**Finding the right band gap among crystals that contain germanium**

Which of 11 crystals that contain germanium has a band gap of 2.431 eV, within 0.100 eV? We calculate the band gap with r2SCAN in GPAW, one candidate at a time. Each candidate comes with a known mean atomic mass, listed here:

```json
[
  {"candidate": "Si6GeC (R3)", "mean atomic mass (u)": 32},
  {"candidate": "Sc3GeSn (Pm-3m)", "mean atomic mass (u)": 65},
  {"candidate": "Si2GeN4 (Imma)", "mean atomic mass (u)": 26},
  {"candidate": "SiGeSn2O8 (Imm2)", "mean atomic mass (u)": 39},
  {"candidate": "Zn2GeSnAs4 (Aem2)", "mean atomic mass (u)": 78},
  {"candidate": "GeS2O6 (P2_1/c)", "mean atomic mass (u)": 26},
  {"candidate": "Ge2PbTe3 (Immm)", "mean atomic mass (u)": 123},
  {"candidate": "Ru4GeP (P4mm)", "mean atomic mass (u)": 85},
  {"candidate": "Pd6Si2Ge (P-62m)", "mean atomic mass (u)": 85},
  {"candidate": "Si3Ge5 (P-43m)", "mean atomic mass (u)": 56},
  {"candidate": "MgCdWGeO6 (R3)", "mean atomic mass (u)": 49}
]
```

To choose, we use what earlier results show for crystals that contain germanium. Those with a higher mean atomic mass mostly have a smaller band gap.

First up is Ru4GeP, with a band gap of 0.000 eV. This is too low, so we go to a crystal with a lower mean atomic mass. That is Si6GeC, with 32 u. Its result is 0.000 eV. The result is too low. We move to a lower mean atomic mass and take Si2GeN4 (26 u). It gives 2.467 eV. It meets the target within the tolerance. We have found our crystal.